# Screening crystals of four elements by their effective hole mass

Out of 15 crystals of four elements, we look for a crystal whose effective hole mass comes to 0.362 mₑ, allowing 0.090 mₑ. Its effective hole mass is computed candidate by candidate with PBE+D3(BJ) in VASP. Each candidate's minimum direct gap is available from earlier calculations, and the table that follows sets these values side by side.

| candidate | structure | minimum direct gap (eV) |
|---|---|---|
| Ga3In5Se6S2 | P3m1 | 0.523 |
| Ca2CdSnF8 | P4mm | 3.275 |
| MgAl2SiO6 | P-3m1 | 1.413 |
| W2MoTeS5 | Cm | 1.482 |
| InBi2SbS6 | R3m | 0.626 |
| Bi2S2ICl | Pmn2_1 | 1.942 |
| BaBiS2F | P4/nmm | 0.944 |
| Ga6In2Te3Se5 | P3m1 | 0.326 |
| K4SrSe2F2 | P4/mmm | 1.310 |
| WMoTe2S2 | P3m1 | 1.351 |
| ZrSnSe3S | Cm | 0.611 |
| CaMgBr2Cl2 | Cm | 4.479 |
| GeSnSeS3 | P3m1 | 0.800 |
| W3MoTe2Se6 | P3m1 | 1.148 |
| Ga3InTeSe3 | P3m1 | 0.349 |

Since earlier results for crystals of four elements show that a larger minimum direct gap mostly goes with a larger effective hole mass, the minimum direct gap of each candidate serves as a guide in choosing which one to try. Taking BaBiS2F first, we obtain 0.810 mₑ. Since the value lies above the target, we turn to a crystal with a smaller minimum direct gap, namely Ga6In2Te3Se5 with 0.326 eV, and obtain 0.122 mₑ. If the last two results are joined by a straight line, the target falls at a minimum direct gap of about 0.542 eV. The nearest candidate still available is Ga3In5Se6S2, at 0.523 eV, with a result of 0.202 mₑ. Because the last value is too low, the next candidate should have a larger minimum direct gap. GeSnSeS3, at 0.800 eV, is chosen and yields 0.629 mₑ. A straight line through the last two results puts the target at a minimum direct gap of about 0.627 eV. Of the candidates left, InBi2SbS6 comes nearest, at 0.626 eV, and it gives 0.634 mₑ. Contrary to the rule of thumb, InBi2SbS6 takes us further from the target. The minimum direct gap evidently does not decide everything, and we carry on. Being above the target, the result points toward a smaller minimum direct gap, so we calculate ZrSnSe3S (0.611 eV) and find 0.390 mₑ. Because this result meets the target of 0.362 mₑ within the tolerance, this crystal is the one the search was after.